# Finding the pressure that gives NaLaTi2O6 (P4/mmm) a chosen volume per atom

We want the volume per atom of NaLaTi2O6 (P4/mmm) to come to 11.97 Å³, within 0.03 Å³, and ask which pressure achieves this. The answer comes from SevenNet-0 calculations in SevenNet 0.13.0. We can carry out runs at 0, 2.5, 5, 7.5 and 10 GPa and at no other settings.

Starting at 7.5 GPa, we find 11.50 Å³. So far the value is too low. Physics gives a clear hint here: pressure lowers the volume per atom. Following that hint, we move to 5 GPa and obtain 11.65 Å³. A straight line through the last two runs reaches the target at about −0.3 GPa. The nearest setting available is 0 GPa, which gives 11.97 Å³. This result lies within the tolerance, which completes the search.